## Control of the mean nearest-neighbour distance of TiAlCo2 (P4/mmm) by strain along [001] under uniaxial stress

LDA calculations with VASP 6.6.1 locate the strain along [001] under uniaxial stress giving TiAlCo2 (P4/mmm) a mean nearest-neighbour distance of 2.462 Å (tolerance 0.001 Å). The accessible settings are restricted to -4.5, -3, -1.5 and 0 %.

A first calculation at -1.5 % yields 2.466 Å. With the value too high, the next step follows from physics: stretching a crystal usually moves its atoms apart. Hence -4.5 %, giving 2.459 Å.

A straight line through the last two runs reaches the target at about -3.2 %. The nearest available setting, -3 %, gives 2.462 Å. This is within tolerance of the target, and no further runs are needed.